Which of 8 crystals that contain nitrogen has an effective hole mass of 0.59 mₑ, within 0.02 mₑ? The effective hole mass is calculated for one candidate at a time with PBE in Quantum ESPRESSO. The minimum direct gap of each candidate is known from previous calculations:

| candidate | structure | minimum direct gap (eV) |
|---|---|---|
| Hf2SnN4 | Imma | 1.673 |
| ScAl2GaN4 | P3m1 | 2.835 |
| Y3Al2InN6 | P3m1 | 1.189 |
| Sc4InB2N7 | Cm | 0.899 |
| Sc3GaInN5 | R3m | 1.760 |
| HfSiN2O | Cm | 3.205 |
| SrCN2 | R-3m | 4.192 |
| Si3N4 | P6_3/m | 4.448 |

For crystals that contain nitrogen, previous results link a larger minimum direct gap to a larger effective hole mass in most cases, which informs the next choice. Starting with SrCN2 gives an effective hole mass of 0.93 mₑ. To bring the value down, ScAl2GaN4 is taken next, with a smaller minimum direct gap of 2.835 eV. It gives 0.66 mₑ. The result exceeds the target. Next is a crystal with a smaller minimum direct gap, Sc3GaInN5 (1.760 eV), which gives 0.63 mₑ. The value is above the target, so Hf2SnN4 comes next. Its minimum direct gap, 1.673 eV, is smaller, and its result is 0.59 mₑ. It matches the target of 0.59 mₑ. Search complete after four runs.